Finding the right strain along [100] under uniaxial stress for a chosen uniaxial stress in Ba2ZrNbO6 (P4/mmm)

At which strain along [100] under uniaxial stress does the uniaxial stress of Ba2ZrNbO6 (P4/mmm) reach 2.1 GPa, to within 0.5 GPa? Calculations with PBE in the unnamed plane-wave code can answer that. The search is confined to -2, -1, +1 and +2 %, as these are the only settings at which runs can be made.

Starting at -2 %, the calculation gives -5.7 GPa. The result so far is too low, and physics points the way: more stretching needs more tensile stress. Moving accordingly to +1 % gives 2.4 GPa.

This lands close enough to the target of 2.1 GPa, and the search stops there. Strictly, interpolation between the runs suggests 2.1 GPa is hit at about +0.89 %.